Calculations with LDA in CP2K 2026.2 show at which pressure the mean nearest-neighbour distance of AlInCu2O4 (P2/m) comes to 1.8605 Å, within 0.0006 Å. The available settings are 0, 1.5, 3 and 4.5 GPa. No others can be used.

At 0 GPa, the first run yields 1.8728 Å. A value that is too high calls for a change of setting. Since pressure usually brings the atoms closer together, the change went toward 3 GPa. This gave 1.8645 Å. By a linear estimate from the last two runs, the target lies near 4.4 GPa. The closest setting is 4.5 GPa. Its result is 1.8607 Å. This meets the target of 1.8605 Å within the tolerance. The search ends after three runs.